**Search among crystals of space group P3m1 for a target minimum optical phonon frequency**

Objective: identify which of 15 crystals of space group P3m1 has a minimum optical phonon frequency of 65.3 cm⁻¹, within 6.0 cm⁻¹. The minimum optical phonon frequency is calculated for one candidate at a time with PET-MAD-S 1.6 in UPET 0.3.1. The bulk modulus of each candidate, known from earlier calculations, is listed below.

```
candidate  bulk modulus (GPa)
TaRuN2                  225.9
Ga2SbAsN2                85.0
Cd2HgTeS2                47.4
Ga2InBi3                 38.9
B3P2N                   203.1
ScAlGaN3                237.0
Hf3Al2WC2               148.6
Na3Li3P2                 30.4
InAuPd2Sn               107.1
ScAl5N6                 183.9
AlGaIn4P6                69.2
CuAgRhIr                173.1
Mg4TeSe3                 44.2
YAlN2                   138.0
ScAlP2                   72.1
```

Earlier results for crystals of space group P3m1 show that those with a higher bulk modulus mostly have a higher minimum optical phonon frequency. This guides the choice of candidates.

The search begins with Hf3Al2WC2, which gives 58.4 cm⁻¹. Since the value falls short of the target, the search moves to a higher bulk modulus. CuAgRhIr, at 173.1 GPa, gives 60.2 cm⁻¹. This is the crystal that was looked for. No further candidates are examined.